### Finding the share of Pb replaced by Hf that gives Si3Pb3N8 (P-6) the lattice parameter c we want

The question was at which share of Pb replaced by Hf the lattice parameter c of Si3Pb3N8 (P-6) reaches 3.22 Å, within 0.01 Å. I answered it with PBE calculations in VASP. Only 0, 33.3, 66.7 and 100 % are available as settings for these runs.

I started at 100 %, which gave 3.17 Å. After the first result came back too low at an end of the range, the search could only go one way. 33.3 % was next in line and returned 3.20 Å.

The step was in the right direction but too short, so the next run was at 0 %, giving 3.22 Å. That was close enough, so the search ended after three runs.